Which of 16 crystals of space group Cccm has a formation energy of -2.284 eV/atom, within 0.060 eV/atom? The formation energy is calculated for one candidate at a time with PBE+U in VASP. Known values of mean atomic mass for the candidates:

| candidate | mean atomic mass (u) |
|---|---|
| KFeAgO2 | 47.0 |
| KNiAgO2 | 47.5 |
| RbNiAgO2 | 56.8 |
| RbFeAgO2 | 56.2 |
| CaFeCO4 | 24.6 |
| EuGa2Te4 | 114.5 |
| CsVW2O9 | 53.5 |
| CsNaMnO2 | 48.6 |
| NaMnAgO2 | 43.6 |
| KNaNiO2 | 30.6 |
| BaFeBO4 | 38.3 |
| CsNaCoO2 | 49.4 |
| KLiFeO2 | 26.8 |
| RbLiNiO2 | 36.6 |
| RbLiCoO2 | 36.7 |
| CsNiAgO2 | 66.3 |

Trend from earlier results, limited to crystals of space group Cccm: higher mean atomic mass, mostly higher formation energy. Candidates are picked accordingly.

1. First calculated: RbLiNiO2, at -1.421 eV/atom.
2. The value is above the target, so CaFeCO4 comes next. Its mean atomic mass, 24.6 u, is lower, and its result is -2.250 eV/atom.

The target of -2.284 eV/atom is met by CaFeCO4, at -2.250 eV/atom, after two runs.